Among 10 crystals that contain germanium, the aim is to find a crystal with an effective electron mass of 0.27 mₑ, within 0.02 mₑ. Each candidate is calculated in turn, using TPSS in VASP. A prior relaxation with PBEsol provided the crystal structures on which these calculations are based.

For each candidate, the minimum direct gap is known from previous calculations. The values are as follows.

| candidate | minimum direct gap (eV) |
|---|---|
| Si6Ge (R3m) | 1.5 |
| Ge3SnO8 (R-3) | 1.3 |
| GeTeO4 (Cmmm) | 1.7 |
| In2Ge2O7 (C2/m) | 2.2 |
| Mg2GeH2O5 (Imm2) | 4.2 |
| Si2Ge3SnN8 (Pm) | 2.3 |
| Mg2SiGeO6 (Cm) | 3.6 |
| Ge3SnS4 (Cm) | 0.9 |
| GeSO3 (P2_1/m) | 3.4 |
| Zr2GeSnO8 (Cmm2) | 2.7 |

The choice is guided by earlier results for crystals that contain germanium, where the effective electron mass is mostly larger when the minimum direct gap is larger.

The first candidate is Ge3SnS4, whose effective electron mass comes out as 0.19 mₑ. The result falls short of the target, so the search moves to Si6Ge, whose minimum direct gap of 1.5 eV is larger. It gives 0.26 mₑ. This crystal is therefore the one the search was looking for, and the search ends after two runs.